Volume per atom of Pb4TeSe3 (Pm-3m) as a function of strain along [111] under uniaxial stress

At which strain along [111] under uniaxial stress does the volume per atom of Pb4TeSe3 (Pm-3m) come to 29.249 Å³, within 0.010 Å³? The question is addressed by calculations with PBEsol, carried out in GPAW. Runs can be carried out at -3.6, -2.4, -1.2 and 0 %, and at no other settings.

The first run, at 0 %, gives 29.529 Å³. As the result is too high and stretching a crystal usually gives it more volume, the search moves to −2.4 %. That run gives 29.361 Å³. According to a linear estimate from the last two runs, the target lies at about −4.0 %. A run at the nearest available setting, −3.6 %, gives 29.253 Å³. With this value inside the tolerance, no further runs are needed.